This search looks for the biaxial strain in the (0001) plane that gives BN (P6_3/mmc) a minimum direct gap of 3.456 eV ± 0.020 eV. The runs are made with LDA in FLEUR. The crystal structures used here were relaxed beforehand with rev-vdW-DF2. Results can be obtained at -2, -1, 0, +1 and +2 % only.

At 0 %, the first calculation gives 3.390 eV.

This is too low. One run does not show which way to go, so a second run follows at +1 %. It gives 3.315 eV.

The linear estimate from the last two runs is about -0.9 %. The next run uses the nearest available setting, -1 %, and gives 3.467 eV.

This lies within the tolerance. The search ends after three runs.